**Screening crystals that contain arsenic by mean nearest-neighbour distance**

I have 13 crystals that contain arsenic to choose from and want one with a mean nearest-neighbour distance of 2.4249 Å, within 0.0100 Å. The mean nearest-neighbour distance is calculated with PET-OMat-S in UPET 0.3.1, candidate by candidate.

The following list shows the mean atomic mass of all candidates, which is available before the search begins.

| candidate | structure | mean atomic mass (u) |
|---|---|---|
| AlIn3As4 | P-43m | 83.89 |
| AlGaIn2As3P | Pm | 72.76 |
| Fe2As | P4/nmm | 62.20 |
| Al8As5P3 | Pm | 42.71 |
| In2SbAs | F-43m | 106.58 |
| Li4GaAu2As | R3m | 70.79 |
| Ga3AlAs4 | Pm-3m | 66.98 |
| Ga4SbAs2N | Pm | 70.56 |
| MgMn6Ga3As3 | P-6m2 | 60.61 |
| Rb6BiAs | P4/mmm | 99.59 |
| MoAs2 | C2/m | 81.93 |
| Ga3In2As3P2 | Cm | 72.55 |
| PbAs2S4 | Pnma | 69.33 |

For crystals that contain arsenic, earlier results suggest that the mean nearest-neighbour distance is mostly larger where the mean atomic mass is higher. I let this guide the search.

1. The first candidate is In2SbAs. Its mean nearest-neighbour distance comes out as 2.7418 Å.
2. Since the value is too high, I choose a crystal with a lower mean atomic mass, namely AlIn3As4 at 83.89 u. Its result is 2.5715 Å.
3. The linear estimate from the last two results is a mean atomic mass of about 64.36 u. Among the remaining crystals, Fe2As with 62.20 u is nearest, and its result is 2.4430 Å.
4. If I draw a straight line through the last two results, the target falls at a mean atomic mass of about 59.14 u. The closest remaining candidate is MgMn6Ga3As3, at 60.61 u, and it yields 2.5541 Å.
5. The result for MgMn6Ga3As3 moved away from the target, against the rule of thumb, so the mean atomic mass is not all that counts. I carry on with the search. Since the value is too high, I choose a crystal with a lower mean atomic mass, namely Al8As5P3 at 42.71 u. Its result is 2.4248 Å.

With 2.4248 Å, Al8As5P3 meets the target of 2.4249 Å, and the search ends after five runs.